# Finding a crystal with a target Debye temperature among crystals of three elements

Using SevenNet at the SevenNet-l3i5 level, I search 13 crystals of three elements for a Debye temperature of 224 K, with a tolerance of 8 K, calculating one candidate at a time. The following table lists the mean atomic mass of all candidates, which is known beforehand.

<table>
<tr><th>candidate</th><th>structure</th><th>mean atomic mass (u)</th></tr>
<tr><td>Hf2SN2</td><td>P6_3/mmc</td><td>83.4</td></tr>
<tr><td>TaNbNi6</td><td>Pmm2</td><td>78.3</td></tr>
<tr><td>In2SbAs</td><td>P3m1</td><td>106.6</td></tr>
<tr><td>Pt4SeS3</td><td>Pm-3m</td><td>119.4</td></tr>
<tr><td>ZrPtGe</td><td>half-Heusler</td><td>119.6</td></tr>
<tr><td>InTlAs2</td><td>P-4m2</td><td>117.3</td></tr>
<tr><td>ScPtSb</td><td>half-Heusler</td><td>120.6</td></tr>
<tr><td>ScCdGe</td><td>P6_3mc</td><td>76.7</td></tr>
<tr><td>ZnHgO2</td><td>P3m1</td><td>74.5</td></tr>
<tr><td>TaNb2In</td><td>P2/m</td><td>120.4</td></tr>
<tr><td>Y2Si2S7</td><td>C2/m</td><td>41.7</td></tr>
<tr><td>TiVN2</td><td>P4/mmm</td><td>31.7</td></tr>
<tr><td>ZrTi2N</td><td>Cmmm</td><td>50.2</td></tr>
</table>

Among crystals of three elements, a higher mean atomic mass has mostly gone with a lower Debye temperature in earlier results, and I rely on this to choose among the candidates.

1. The first candidate is ScCdGe, for which I obtain 215 K.
2. Too low. A crystal with a lower mean atomic mass comes next, namely ZnHgO2 at 74.5 u, which gives 225 K.

This crystal matches the target of 224 K within the tolerance, so it is the one I was looking for. The search took two runs.